For SrBiIO2 (Cmcm), where does the strain normal to the plane hit 0.5 %, to within 0.1 %, as we vary the biaxial strain in the (010) plane? We find out with PBEsol in the unnamed plane-wave code. Now, runs can be done at -1, -0.5, +0.5 and +1 %, but not at any other setting.

We start at −1 %, which gives 1.1 %. The value so far is too high, and since a crystal that is stretched in a plane usually gets thinner across it, the next setting to try is −0.5 %, which gives 0.5 %. That is close enough, and with two runs made the search is finished.